### Matching a wanted volume per atom within crystals that contain molybdenum

Among 13 crystals that contain molybdenum, one with a volume per atom of 11.069 Å³, within 0.300 Å³, is sought. Calculations use PET-OMat-S in UPET, for one candidate at a time.

The known mean atomic mass of the candidates is as follows.

<table>
<tr><th>candidate</th><th>mean atomic mass (u)</th></tr>
<tr><td>W7MoN8 (Imm2)</td><td>93.4</td></tr>
<tr><td>HfVMo2 (P2/m)</td><td>105.3</td></tr>
<tr><td>Ta3W2MoN6 (P3)</td><td>90.9</td></tr>
<tr><td>Ta3WMo3 (R3m)</td><td>144.9</td></tr>
<tr><td>Nb2MoSi5Ge (Cm)</td><td>55.0</td></tr>
<tr><td>TiNi4Mo (F-43m)</td><td>63.1</td></tr>
<tr><td>TiMoHN (R3m)</td><td>39.7</td></tr>
<tr><td>MoP2 (Cmc2_1)</td><td>52.6</td></tr>
<tr><td>MnAl4FeMo6 (I4mm)</td><td>66.2</td></tr>
<tr><td>WMo (CsCl type)</td><td>139.9</td></tr>
<tr><td>Ti2MoSi6 (C222)</td><td>40.0</td></tr>
<tr><td>ZrHfMo2N4 (Pmm2)</td><td>64.7</td></tr>
<tr><td>CrMo5N6 (P-3m1)</td><td>51.3</td></tr>
</table>

Earlier results for crystals that contain molybdenum show that those with a higher mean atomic mass mostly have a larger volume per atom. This guides the choice of candidate.

Ta3WMo3 is calculated first. It gives 16.753 Å³.

Too high. The next candidate should have a lower mean atomic mass. MnAl4FeMo6, at 66.2 u, gives 14.679 Å³.

The value exceeds the target. A lower mean atomic mass is called for. TiMoHN has 39.7 u and gives 9.342 Å³.

From the last two results, a linear estimate gives a mean atomic mass of about 48.3 u. Among the remaining crystals, CrMo5N6 is nearest, at 51.3 u. The calculation gives 9.797 Å³.

Too low. The next candidate should have a higher mean atomic mass. ZrHfMo2N4, at 64.7 u, gives 10.840 Å³.

This crystal meets the target of 11.069 Å³. No more candidates need testing.